## Crystals of space group I-4m2 that contain antimony: search by elastic constant C44

Problem: which of 13 crystals of space group I-4m2 that contain antimony has an elastic constant C44 of 34.12 GPa within 0.60 GPa? The elastic constant C44 is calculated one candidate at a time with PET-OMat-S in UPET. The formation energy of each candidate is known from earlier calculations and is listed below.

| candidate | formation energy (eV/atom) |
|---|---|
| GaIn2SbAs2 | -0.179 |
| Al3BiSb2 | -0.060 |
| Ga2InSbN2 | 0.089 |
| Ga7SbAs6 | -0.292 |
| AlGa2SbP2 | -0.338 |
| Al3Sb2P | -0.251 |
| Ga2InSbP2 | -0.219 |
| In5SbP4 | -0.181 |
| Al3Sb2As | -0.233 |
| Al5Sb3As2 | -0.253 |
| Al3Ga2SbAs4 | -0.336 |
| Ga2InSbAs2 | -0.215 |
| In5SbAs4 | -0.200 |

For crystals of space group I-4m2 that contain antimony, earlier results indicate that the elastic constant C44 is mostly lower where the formation energy is higher. The search uses this as a guide.

Calculation begins with Ga2InSbP2, which gives 42.90 GPa. Since the value lies above the target, Al3BiSb2 is chosen for its higher formation energy of -0.060 eV/atom. It yields 34.16 GPa. With this result the crystal matches the target of 34.12 GPa within the tolerance, and the search stops.